For Ta3CN2 (Amm2), the thickness of a film with (010) faces is varied until the mean nearest-neighbour distance reaches 2.0265 Å within 0.0030 Å. Each run is a PBE calculation in VASP. Results are available for 4.6, 9.2, 13.8 and 18.5 Å, and nowhere in between.

A first calculation at 9.2 Å yields 2.0576 Å. One run cannot show the direction, and this one came out too high. The next run, at 4.6 Å, gives 2.0276 Å. That result is close enough to 2.0265 Å, and the search stops after two runs.